Here it is shown how one of 12 films that contain tantalum can be found with a density of states near the Fermi level within 0.020 states/eV per atom of 0.618 states/eV per atom. Each calculation is made with PBEsol in Quantum ESPRESSO 7.5 and covers a single candidate. For each candidate, the mean nearest-neighbour distance has been calculated before. The values are as follows.

| candidate | crystal structure | film | mean nearest-neighbour distance (Å) |
|---|---|---|---|
| Ta2B(001) | Pbcn | 5.6 Å | 2.2194 |
| TiTaC2(110) | P4/mmm | 6.6 Å | 2.1309 |
| TaW2C3(11-20) | P-6m2 | 8.8 Å | 2.1171 |
| ZrTa2(100) | I4/mmm | 5.0 Å | 2.7560 |
| HfTa3(010) | Cmmm | 4.7 Å | 2.7363 |
| HfTaC2(10-10) | R-3m | 4.6 Å | 2.0824 |
| TiTaCo2Si2(100) | Pmn2_1 | 5.5 Å | 2.3535 |
| TaNbAsP(100) | Imm2 | 5.0 Å | 2.4745 |
| Ta3Mo3As2N4(10-10) | – | 7 Å, As at the surface | 2.2104 |
| Ta2GaC(11-20) | P6_3/mmc | 7.7 Å | 2.2735 |
| Ta5NbN6(10-10) | P-62m | 4.5 Å | 2.0027 |
| Ta2AlCu(110) | Pmmm | 9.2 Å | 2.6940 |

Earlier results for films that contain tantalum show that those with a larger mean nearest-neighbour distance mostly have a higher density of states near the Fermi level. This is used to guide the choice of the next candidate.

A value of 0.523 states/eV per atom is obtained for TaW2C3(11-20), the first candidate.

A larger mean nearest-neighbour distance should bring the value up, so Ta3Mo3As2N4(10-10) is chosen, with 2.2104 Å. Its result is 0.578 states/eV per atom.

From the last two results, a straight line suggests a mean nearest-neighbour distance of about 2.2783 Å. The candidate closest to this is Ta2GaC(11-20), with 2.2735 Å, and a value of 0.616 states/eV per atom is found.

This result lies within the tolerance, and the search among the crystals is stopped here after three runs.